# Tuning the minimum direct gap of Bi2Te3 (single layer) by biaxial strain in its plane

At which biaxial strain in its plane does the minimum direct gap of Bi2Te3 (single layer) come to 1.255 eV? The answer is found by calculations with LDA in SIESTA. A deviation of up to 0.007 eV is accepted. Calculations are restricted to the settings 0, +0.75, +1.5 and +2.25 %.

At +2.25 %, the first run gives 1.210 eV. The first run used the setting at one end of the range, and its value is too low. Only settings on one side of it remain. The next run uses +1.5 %. It gives 1.255 eV. The result matches the target of 1.255 eV within the tolerance. No further runs are needed.